Among 15 crystals that contain zirconium, I wanted to find one with a density of states near the Fermi level of 0.241 states/eV per atom, allowing 0.030 states/eV per atom. Rather than calculating all of them, I computed the density of states near the Fermi level with PW91 in GPAW for one candidate after another. I did not relax the structures with the method used for the properties but beforehand, with PBEsol.

To guide the search, I use the mean atomic mass, which is known for all candidates and given below.

| candidate | mean atomic mass (u) |
|---|---|
| ZrPt3Si3Ge (Pm) | 104.2 |
| ZrTiN2 (P4/mmm) | 41.8 |
| ZrIr3Si3Ge (Pm) | 103.1 |
| ZrWC2 (P-6m2) | 74.8 |
| Zr4Al2CN (P-3m1) | 55.6 |
| ZrTiSi2 (Pmc2_1) | 48.8 |
| ZrHf (WC type) | 134.9 |
| Zr2HfTaSi4 (Pmm2) | 81.8 |
| ZrCdH3 (Cmcm) | 41.3 |
| ZrRuN2 (P4/mmm) | 55.1 |
| Zr3Hf (P6_3/mmc) | 113.0 |
| Zr2HfTiSi4 (Pmm2) | 65.1 |
| ZrPtSiGe (Pm) | 96.8 |
| ZrPtSi2 (Pmn2_1) | 85.6 |
| ZrRuPb2O6 (I4/m) | 70.3 |

For crystals that contain zirconium, previous results indicate that the density of states near the Fermi level is mostly higher when the mean atomic mass is higher. This tells me which candidate to take next.

For ZrWC2, the first candidate, I obtain 0.642 states/eV per atom. The result is above the target. Moving to a lower mean atomic mass, I took ZrCdH3, at 41.3 u, which gives 0.249 states/eV per atom. That matches the target of 0.241 states/eV per atom, and the search among the crystals is complete.